**Searching crystals that contain zirconium for a target c-axis Drude plasma energy**

To find which of 9 crystals that contain zirconium reaches a c-axis Drude plasma energy of 5.59 eV within 0.20 eV, the candidates are calculated in turn with PBEsol in the unnamed plane-wave code. The following table gives the volume per atom of the candidates, as obtained in earlier calculations.

| candidate | volume per atom (Å³) |
|---|---|
| ZrTaN2 (P-6m2) | 11.02 |
| ZrTi (P-6m2) | 19.57 |
| ZrAu2 (I4/mmm) | 18.26 |
| LuZrN2 (R-3m) | 12.27 |
| ZrWN (P4/nmm) | 14.17 |
| ZrWGe2 (P-6m2) | 18.13 |
| ZrTaNbRu3 (P4mm) | 15.98 |
| ZrTa2C3 (P-3m1) | 11.46 |
| ZrHfCN (P3m1) | 12.07 |

The choice of candidates is guided by earlier results for crystals that contain zirconium: there, a larger volume per atom mostly comes with a lower c-axis Drude plasma energy.

1. The first candidate is ZrTaNbRu3, with a calculated c-axis Drude plasma energy of 4.99 eV.
2. To bring the value up, the next candidate should have a smaller volume per atom. The choice is ZrWN, at 14.17 Å³, which gives 3.15 eV.
3. The calculation for ZrWN did not follow the rule of thumb and moved away from the target. This means the volume per atom does not account for everything, and further candidates are tried. Because the value is too low, the search turns to ZrTa2C3, which has a smaller volume per atom (11.46 Å³). The calculation gives 6.37 eV.
4. From the last two points, a straight line predicts a volume per atom of roughly 12.12 Å³. The nearest remaining crystal is ZrHfCN, with 12.07 Å³. It yields 5.61 eV.

This crystal is the one that was looked for, so the search ends here.